The question here is which of 11 crystals of the CsCl type reaches a lattice parameter a of 2.84 Å, give or take 0.04 Å. We calculated the lattice parameter a one candidate at a time, using PBEsol in VASP.

The table below lists the mean atomic mass of each candidate, which we already know.

```
candidate	mean atomic mass (u)
BaS	84.7
CdTe	120.0
MnPd	80.7
TiAu	122.4
NaF	21.0
GaAs	72.3
TiH	24.4
SiO	22.0
LaZn	102.1
YP	59.9
AuRu	149.0
```

Among crystals of the CsCl type, earlier results show that a larger lattice parameter a is mostly found where the mean atomic mass is higher. This guided our choice.

We started with MnPd, which gives 3.05 Å.

The result is too high. GaAs, with a mean atomic mass of 72.3 u, is a candidate with a lower mean atomic mass, and it gives 3.31 Å.

This goes against the rule of thumb: GaAs takes us further from the target. Clearly the mean atomic mass does not decide everything, so we continued. We're above the target, so we pick NaF, whose mean atomic mass of 21.0 u is lower. That gives 2.81 Å.

That is close enough, so this is the one.